## Selection from crystals that contain calcium on the basis of maximum zone-centre phonon frequency without LO shift

A crystal with a maximum zone-centre phonon frequency without LO shift of 539 cm⁻¹, within 10 cm⁻¹, was searched for among 9 crystals that contain calcium. To this end, the maximum zone-centre phonon frequency without LO shift was computed with UPET 0.3.1, using PET-OMAD-S, for one candidate at a time. For each candidate, the mean atomic mass is already known and is given in the table below.

| candidate | mean atomic mass (u) |
|---|---|
| Na2Ca3Te4 (P-43m) | 75.18 |
| CaAuP (half-Heusler) | 89.34 |
| Sr3Ca3Au2Hg2 (Amm2) | 117.82 |
| CaCu5 (P6/mmm) | 59.63 |
| CaRh2P2 (I4/mmm) | 61.57 |
| Ca5Se4S (Immm) | 54.83 |
| CaAgTeF (P4/nmm) | 73.64 |
| CaLi2PbO4 (I-42m) | 40.64 |
| CaTa2O6 (P-31m) | 55.33 |

The choice of the next candidate was based on earlier results for crystals that contain calcium, according to which a higher mean atomic mass is mostly accompanied by a lower maximum zone-centre phonon frequency without LO shift.

For CaAuP, the first candidate, the maximum zone-centre phonon frequency without LO shift was calculated as 232 cm⁻¹. The result lay below the target. Accordingly, a candidate with a lower mean atomic mass was selected, namely Ca5Se4S (54.83 u), which gave 262 cm⁻¹. As the value was too low, CaLi2PbO4 was taken next because of its lower mean atomic mass of 40.64 u. A value of 536 cm⁻¹ was obtained. Agreement within the tolerance was thereby obtained, and the search among the crystals was ended after three runs.